Problem: at which biaxial strain in its plane does the minimum direct gap of WSeS (single layer) reach 2.786 eV, within 0.040 eV? Calculations with HSE06@PBE in GPAW 26.7.0 answer this. The structures used here are those relaxed with PBEsol. The set of settings for which results can be obtained is limited to -2.4, -1.2, 0, +1.2 and +2.4 %.

Starting at 0 % gives 2.372 eV.

The value lies below the target. With only one run, the direction is unknown, so -1.2 % is tried next. It yields 2.580 eV.

A line through the last two points meets the target at about -2.4 %. The run at -2.4 %, the nearest setting, yields 2.805 eV.

The tolerance is met, so no further run is needed.